Among 10 crystals that contain titanium, which one reaches an effective hole mass of 3.743 mₑ within 0.100 mₑ? SCAN calculations in VASP 6.6.1 test one candidate at a time. Before these calculations, the structures had been relaxed with r2SCAN. The following table lists the band gap for every candidate, taken from earlier calculations.

```
candidate      structure  band gap (eV)
Hf3TiSe8              P1           0.50
TiSi2GeO8           P3m1           4.87
BaTiO3              I4/m           2.86
Sr2TiPbO6         P4/mmm           0.54
Ti3Ag2P6TeO24         R3           2.33
ZrTiGe2O6           I4mm           1.86
Ba2TiPbO6         P4/mmm           1.05
HfTi2SiO8           C2/m           2.19
TiO2                Pbca           2.68
TiO2                C2/m           3.14
```

Earlier results for crystals that contain titanium show that those with a larger band gap mostly have a larger effective hole mass. This guides the choice among the candidates.

First comes HfTi2SiO8. Its effective hole mass is 2.303 mₑ. Too low, so the search moves to a larger band gap. The choice is TiO2 (C2/m), with 3.14 eV, which gives 3.762 mₑ. Its result meets the target of 3.743 mₑ within the tolerance, and the search among the crystals ends.